## A search among crystals of four elements for a prescribed minimum direct gap

Sequential HSE06 calculations in the unnamed plane-wave code are used to identify, among 17 crystals of four elements, a crystal with a minimum direct gap of 3.7 eV within 0.2 eV.

For each candidate, the mean nearest-neighbour distance is available from earlier calculations and is given in the table below.

| candidate | mean nearest-neighbour distance (Å) |
|---|---|
| TiMnIrGe (F-43m) | 2.58 |
| Al4GeSb2Se (I-42m) | 2.53 |
| InAgSeS (R3m) | 2.73 |
| NaZn2AlTe4 (I-42m) | 2.68 |
| Ba2TaBiO6 (R-3) | 2.17 |
| AlIn5As3P3 (P3m1) | 2.54 |
| Ba3HfTi2O9 (P-3m1) | 2.16 |
| K2Ge2Pb2O7 (P-3) | 1.98 |
| Ga2In2Sb3As (Pmm2) | 2.66 |
| La2CdSiO6 (R-3) | 1.96 |
| Al2Ga4As3P3 (P3m1) | 2.40 |
| Ga2Cu2Te3S (C2) | 2.43 |
| Y3Sc2GaN6 (C2/m) | 2.25 |
| ZnGaAsS (R3m) | 2.38 |
| Mg2InCuS4 (I-42m) | 2.40 |
| Ba2LaTaO6 (C2/m) | 2.18 |
| CuGePS (R3m) | 2.23 |

Among crystals of four elements, previous calculations indicate that those with a larger mean nearest-neighbour distance mostly have a smaller minimum direct gap, which is used to select the next candidate.

For TiMnIrGe, the first candidate, the calculated minimum direct gap is 2.0 eV. The value falls short of the target. ZnGaAsS, whose mean nearest-neighbour distance is smaller at 2.38 Å, is calculated next. It gives 1.8 eV. The value for ZnGaAsS does not follow the expected dependence on mean nearest-neighbour distance. The search proceeds with the remaining candidates. As the value falls short of the target, a candidate with a smaller mean nearest-neighbour distance is chosen, namely Ba2TaBiO6 (2.17 Å), which yields 3.6 eV. This is the crystal that was sought, and the search ends.